The task is to find the strain along [110] under uniaxial stress at which Mn2As (P4/nmm) has a maximum atomic spin moment of 3.17 μB, within 0.01 μB. I use LDA in CP2K 2026.2 for the calculations. All calculations start from structures relaxed with another method, PBEsol. Keep in mind that the calculations cover just -2.4, -1.2, 0, +1.2 and +2.4 %. Values in between were not computed.

Starting at 0 %, I obtain 3.10 μB. Since the result is too low and one run shows no direction, I add a run at -2.4 %. It gives 3.02 μB. According to a linear estimate from the last two runs, about +2.1 % should hit the target. The nearest available choice is +2.4 %. It yields 3.17 μB. That is within the tolerance, which ends the search.